## Searching films that contain zirconium for a chosen ionisation energy

Our task is to find a crystal. It should have an ionisation energy of 7.32 eV, within 0.10 eV. The candidates are 12 films that contain zirconium, and we calculate them one by one with PBEsol in Quantum ESPRESSO. We already know the mean nearest-neighbour distance for every candidate from earlier calculations. Here they are.

| candidate | crystal structure | film | mean nearest-neighbour distance (Å) |
|---|---|---|---|
| Sr2ZrTiO6(100) | I4/m | 8.4 Å | 2.040 |
| CaZrNi2Sb2(11-20) | R3m | 4.3 Å | 2.482 |
| ZrS2(001) | P2_1/c | 6.2 Å | 2.422 |
| ZrHfO4(100) | I-4m2 | 6.0 Å | 1.983 |
| ZrGeO4(001) | I4_1/a | 13.2 Å | 1.836 |
| ZrSiSe(100) | P4/nmm | 7.2 Å | 2.604 |
| ZrTiS4(010) | P2_1/m | 3.7 Å | 2.312 |
| ZrHfSe4(100) | I-4m2 | 7.9 Å | 2.547 |
| ZrTiO4(110) | Pmc2_1 | 10.7 Å | 1.876 |
| BaSrZr2O6(100) | I-42m | 5.8 Å | 2.101 |
| ZrSO(001) | P2_13 | 8.5 Å | 2.156 |
| ZrO2(100) | C2/m | 6.3 Å | 1.996 |

For films that contain zirconium, a larger mean nearest-neighbour distance mostly goes with a lower ionisation energy. Earlier results show this. It helps us pick the next candidate.

First we calculate BaSrZr2O6(100). The result is 5.10 eV.

The target is higher than this. We move to a crystal with a smaller mean nearest-neighbour distance. That is ZrGeO4(001), at 1.836 Å. The result is 7.56 eV.

By a straight line through the last two points, the target lies near 1.862 Å in mean nearest-neighbour distance. ZrTiO4(110) (1.876 Å) is nearest and gives 7.37 eV.

This crystal fits. The search is over.